At which biaxial strain in the (0001) plane does the electron mean free path at 300 K of NbN (NiAs type) reach 16.5 nm, within 0.2 nm? This section answers the question with r2SCAN calculations in the unnamed plane-wave code. The set of allowed settings is limited to -1, 0, +1 and +2 %.

A first calculation at 0 % yields 15.5 nm. This is too low, and a single run does not show which way to go. So a second run is made at +1 %. It gives 14.4 nm. A linear estimate from the last two runs puts the target near −0.9 %. The nearest setting we can use is −1 %. It gives 16.5 nm. With this result close enough to 16.5 nm, the search ends after three runs.